The aim is to find the strain along [010] under uniaxial stress at which SiGeSn2O8 (Cmmm) has a minimum direct gap of 1.45 eV, within 0.01 eV. Method: PBEsol in VASP 6.6.1. Runs are possible only at the following settings: -3, -2, -1 and 0 %.

Starting at 0 % gives 1.40 eV. Starting at the extreme setting left a value that is too low. Every remaining setting lies on one side. The next run uses -2 % and gives 1.51 eV. A straight line through the last two runs reaches the target at about -0.9 %. The nearest available setting is -1 %, which gives 1.45 eV. The result lies within the tolerance, so no further run is needed.